On the biaxial strain in the (001) plane required for a prescribed maximum zone-centre phonon frequency without LO shift of Li2GaRh (F-43m)

We determine the biaxial strain in the (001) plane at which the maximum zone-centre phonon frequency without LO shift of Li2GaRh (F-43m) reaches 450.18 cm⁻¹ to within 0.90 cm⁻¹, using PBEsol calculations performed with VASP. Runs could be performed exclusively at -2.4, -1.2, 0, +1.2 and +2.4 %, and no intermediate settings were considered.

The search starts at +1.2 % and returns 439.14 cm⁻¹. This value is too low, and since a single run does not indicate the direction of change, a second run is made at 0 %. It gives 444.28 cm⁻¹. A straight line through the last two runs reaches the target at approximately -1.4 %. The nearest available setting, -1.2 %, gives 449.64 cm⁻¹. The result agrees with the target of 450.18 cm⁻¹ within the tolerance, which concludes the search.

The table below lists each of the runs discussed, in the order of execution.

\begin{tabular}{lr}
\hline
strain (\%) & max. phonon at Γ, no LO shift (cm⁻¹) \\
\hline
1.2 & 439.14 \\
0 & 444.28 \\
-1.2 & 449.64 \\
\hline
\end{tabular}